### Determination of the biaxial strain in the (10-10) plane that sets the density of AlN (wurtzite)

The aim is to find the biaxial strain in the (10-10) plane at which AlN (wurtzite) has a density of 3.341 g/cm³, within 0.008 g/cm³. The density is calculated with PBEsol+D3(BJ) in GPAW 26.7.0. For this search, runs are limited to -3.6, -2.4, -1.2 and 0 %.

At -3.6 %, the first calculation yields 3.442 g/cm³. -2.4 % is chosen next because the value so far is too high and stretching a crystal usually lowers its density. It gives 3.389 g/cm³. Fitting a straight line to the last two results puts the target near -1.3 %. The run is made at -1.2 %, the nearest available setting, and gives 3.336 g/cm³. This meets the target of 3.341 g/cm³: at -1.2 % the value is 3.336 g/cm³. The search took three runs.

For reference, the runs described above are listed below in order of execution.

| strain (%) | density (g/cm³) |
|---|---|
| -3.6 | 3.442 |
| -2.4 | 3.389 |
| -1.2 | 3.336 |